We searched 12 crystals of space group P2/m for a volume per atom of 12.7 Å³ (tolerance 0.5 Å³), calculating one candidate after another with PBEsol in VASP.

Known values of the mean atomic mass for the candidates are as follows.

```
candidate     mean atomic mass (u)
FePdTe2Se2                      96
Hf3NbO8                         63
CoCu2AuSn4                     107
In3SbAs2                       103
Lu2Fe3Ru3Si4                    78
Sn4Pb2Te3Se3                   126
MnCoP4                          40
Al3InAs4                        62
ScVMo2                          72
Cu2AuPdSn4                     113
Al5Cd3                          59
Co2CuPt                         94
```

Going by earlier results for crystals of space group P2/m, candidates with a higher mean atomic mass should mostly have a larger volume per atom, so the choice is made on that basis.

The first candidate is Sn4Pb2Te3Se3, with a volume per atom of 29.4 Å³. Too high. A lower mean atomic mass should help, so MnCoP4 (40 u) comes next, giving 12.5 Å³. This is the crystal sought, so the search ends here.